We sought which of 12 films with (11-20) faces that contain sulfur has an ionisation energy of 5.9 eV, within 0.1 eV, calculating the ionisation energy one candidate at a time with r2SCAN in the unnamed plane-wave code.

For each candidate, the table below gives the mean nearest-neighbour distance obtained in earlier calculations.

```
candidate           crystal structure    film  mean nearest-neighbour distance (Å)
MgZnSeS(11-20)                   P3m1   8.1 Å                               2.3613
NaBiS2(11-20)                    R-3m  12.2 Å                               2.6553
Cd5TeSeS3(11-20)                  R3m   8.5 Å                               2.5422
MgCdSeS(11-20)                   P3m1  12.5 Å                               2.4729
Zn2Cd2HgS5(11-20)                 R3m   8.0 Å                               2.3849
Mg2Hg2SeS3(11-20)                 R3m   4.2 Å                               2.3922
CdHgTeS(11-20)                    R3m   4.4 Å                               2.5485
Cd3SeS2(11-20)                  P-3m1   7.7 Å                               2.5764
Zn5Te3S2(11-20)                   R3m   8.2 Å                               2.4116
Zn2Cd3Te3S2(11-20)                R3m   4.3 Å                               2.4972
Hg2SeS(11-20)                    P3m1  10.6 Å                               2.5551
Zn2BeSe2S(11-20)                 P3m1   3.8 Å                               2.1989
```

Since earlier results for films with (11-20) faces that contain sulfur show that a larger mean nearest-neighbour distance mostly goes with a lower ionisation energy, the candidates are chosen with this in mind.

The search starts with MgZnSeS(11-20), which yields an ionisation energy of 6.4 eV.

With the result above the target, we turned to Zn2Cd3Te3S2(11-20), whose mean nearest-neighbour distance of 2.4972 Å is larger, and found 5.9 eV.

This matches the target of 5.9 eV within the tolerance, so this crystal is the one in question.